Among 11 crystals of space group Cmc2_1, we search for one whose transverse speed of sound equals 3.757 km/s to within 0.100 km/s. Each candidate is calculated in turn with PET-MAD-S 1.6 in UPET 0.3.1.

Each candidate's volume per atom is known from earlier calculations. These values are shown below.

| candidate | volume per atom (Å³) |
|---|---|
| CsKSe3 | 34.95 |
| K2SeS2 | 28.11 |
| ZrWMoN3 | 10.82 |
| Ag2SnSeS2 | 25.61 |
| Ba2YScSe5 | 29.86 |
| BaSrSi2N4 | 14.53 |
| Si2P2O | 18.55 |
| ZrW2N3 | 10.78 |
| Ag2SnTe2Se | 31.67 |
| GeSn3C2 | 19.47 |
| Ga3As2N | 18.15 |

Earlier results give a useful pointer here: among crystals of space group Cmc2_1, those with a larger volume per atom tend, in most cases, to have a lower transverse speed of sound.

The first candidate is Ga3As2N, and its transverse speed of sound comes out as 3.124 km/s. That falls short of the target, which points to a smaller volume per atom. The next candidate is ZrWMoN3 (10.82 Å³), and it yields 3.760 km/s. The search thus ends with this crystal, which matches the target of 3.757 km/s within the tolerance. In total it took two runs.